Finding the pressure that gives CdTe (zinc blende) a target lattice parameter a

The goal is the pressure that brings the lattice parameter a of CdTe (zinc blende) to 6.3437 Å, within 0.0070 Å. We calculate with LDA in SIESTA. The data set contains runs at 0, 1, 2 and 4 GPa only.

At 4 GPa, the first calculation yields 6.2767 Å.

The current value is too low, and pressure usually shortens the lattice parameters. The search therefore continues with 2 GPa, where it finds 6.3454 Å.

With this result inside the tolerance, the search is complete.

Between the runs, interpolation reaches exactly 6.3437 Å at roughly 2.05 GPa.